# Finding the strain along [11-20] under uniaxial stress that gives BiSbTe3 (R3m) a chosen volume per atom

We look for the strain along [11-20] under uniaxial stress at which the volume per atom of BiSbTe3 (R3m) reaches 32.49 Å³ within 0.02 Å³, and answer this with PBE+D3(BJ) calculations in VASP. Only the settings -0.75, 0, +0.75 and +1.5 % are open to calculation.

The search begins at 0 %, where the result is 32.52 Å³. The value so far is too high. Since stretching a crystal usually gives it more volume, the next run moves to -0.75 %, which gives 32.44 Å³. The search ends without a match. Between -0.75 % and 0 % the results pass 32.49 Å³, but neither is close enough. The best of them is 0 %, which gives 32.52 Å³. Interpolating linearly between the two results gives roughly -0.28 % for the target.